Which of 9 films with (110) faces has an ionisation energy of 5.0 eV, within 0.1 eV? To answer this, the ionisation energy is calculated for one candidate at a time with SCAN in VASP. For the relaxation of the structures, which was done first, PBE was used.

For each candidate, the band gap is known from earlier calculations and is given here.

```
candidate       crystal structure                     film  band gap (eV)
Ge(110)                   diamond         18.3 Å, H-capped          0.410
TiSnO4(110)                I4_1md                    9.5 Å          2.751
KAg3Se2(110)                 C2/m                    4.2 Å          2.433
Ga5Bi2Sb3(110)                  –  11 Å, Bi at the surface          0.297
NaBr(110)               rock salt                    8.5 Å          4.392
LaOF(110)            half-Heusler                   10.2 Å          4.250
PbS(110)                rock salt                   10.6 Å          0.213
PbSe(110)               rock salt                   19.8 Å          0.481
RbNaICl(110)                 P4mm                    9.7 Å          4.484
```

Previous results show a trend within films with (110) faces: a larger band gap mostly goes with a higher ionisation energy. The search uses this to choose.

First in line is PbS(110). Its calculated ionisation energy is 4.5 eV. The value is below the target. Moving to a larger band gap, the search turns to PbSe(110) (0.481 eV), which gives 4.7 eV. Because the last result is too low, KAg3Se2(110) is chosen next for its larger band gap, 2.433 eV. It yields 4.9 eV. Since its value falls within the tolerance, this crystal is the one sought.